The question is which of 11 crystals of four elements has an effective hole mass of 4.3 mₑ, within 0.1 mₑ. I calculated the effective hole mass for one candidate at a time, with r2SCAN in the unnamed code. Each candidate's minimum direct gap is known from earlier calculations, as follows:

```
candidate   structure  minimum direct gap (eV)
Al2CuAuS4         I-4                    1.696
Y2ScGaN4          R3m                    1.772
YAl6GaO12          P1                    4.980
MgZn2Te2Se         Cm                    1.470
Ba2SbPO6        Fm-3m                    3.190
Zn2SiGeSb4        I-4                    0.502
In2Ag2SeS3         C2                    0.723
Ba2Ti3PbO9      P-3m1                    2.457
KScHf2O6       P4/mmm                    2.413
Sc3AlInN5         R3m                    2.055
NbGaPb2O6        Amm2                    2.553
```

For crystals of four elements, earlier results link the two properties. Those with a larger minimum direct gap mostly have a larger effective hole mass. I picked candidates on that basis.

I started with Ba2SbPO6, which gives 0.9 mₑ. The value is too low. Next came YAl6GaO12, with a larger minimum direct gap of 4.980 eV. That gives 4.3 mₑ. So this is the crystal that meets 4.3 mₑ.